## Searching crystals that contain arsenic for a target maximum zone-centre phonon frequency without LO shift

The task is to find a crystal with a maximum zone-centre phonon frequency without LO shift of 212.7 cm⁻¹, within 10.0 cm⁻¹, among 11 crystals that contain arsenic. Calculations run one by one with PBEsol in the unnamed plane-wave code. The following table gives the volume per atom of each candidate. All values come from earlier calculations.

```
candidate   structure  volume per atom (Å³)
CdPbAsP            Cc                 27.92
SnAs        rock salt                 23.30
K2ZnHgAs2       P-6m2                 27.88
ZnAs             Pbca                 19.01
Cd2GeSnAs4        I-4                 26.43
Ga2BSbAs2        P3m1                 21.04
Al2In2As3P       Amm2                 24.65
MgSiAs2         I-42d                 23.30
Ga3AlAs4         P3m1                 22.69
Al2GaSb2As       P3m1                 26.78
AlGa3As2P2        R3m                 21.42
```

For crystals that contain arsenic, earlier results link volume per atom and maximum zone-centre phonon frequency without LO shift. A larger volume per atom mostly means a lower maximum zone-centre phonon frequency without LO shift. The next candidate is chosen on that basis.

The first candidate is MgSiAs2. Its maximum zone-centre phonon frequency without LO shift comes out as 388.6 cm⁻¹. The result is above the target. K2ZnHgAs2 has a larger volume per atom (27.88 Å³) and is tried next. It gives 194.4 cm⁻¹. The result is below the target. Al2GaSb2As has a smaller volume per atom (26.78 Å³) and is tried next. It gives 350.9 cm⁻¹. End of search. The volume per atom of the wanted crystal should be between 26.78 Å³ and 27.88 Å³. That estimate rests on the results and on the search rule. No untried candidate falls in this range. The closest result came from K2ZnHgAs2: 194.4 cm⁻¹. Total: three runs.